I wanted one of 11 films that contain gold with an electron affinity of 2.62 eV, within 0.08 eV. The candidates were calculated one by one with PBE in VASP.

From earlier calculations we already know the mean nearest-neighbour distance of every candidate:

| candidate | crystal structure | film | mean nearest-neighbour distance (Å) |
|---|---|---|---|
| AuSbTe2(11-20) | R3m | 4.1 Å | 2.70 |
| Cu3AuSO(11-20) | R3m | 9.8 Å | 2.01 |
| CsRbAu2Se2(010) | Amm2 | 7.2 Å | 2.81 |
| AlAuO2(11-20) | P6_3/mmc | 4.4 Å | 1.88 |
| InAuTe2(11-20) | P3m1 | 9.3 Å | 2.75 |
| InAuTeSe(11-20) | R3m | 6.8 Å | 2.65 |
| InAuSb2(11-20) | R3m | 6.8 Å | 2.72 |
| ScAuGe(110) | half-Heusler | 4.4 Å | 2.66 |
| Cs3RbK2Au6Se6(010) | – | 11 Å, K at the surface | 2.80 |
| GaAuAsP(11-20) | R3m | 7.8 Å | 2.37 |
| InAuAsCl(100) | Pmn2_1 | 6.1 Å | 2.46 |

The earlier results for films that contain gold point to a trend: a larger mean nearest-neighbour distance mostly goes along with a smaller electron affinity. That's what guides the choice here. The first calculation is for ScAuGe(110). It gives 3.80 eV. Since the result is above the target, I picked a crystal with a larger mean nearest-neighbour distance, CsRbAu2Se2(010) with 2.81 Å, and got 2.57 eV. It's within the tolerance, so this is the one. Total: two runs.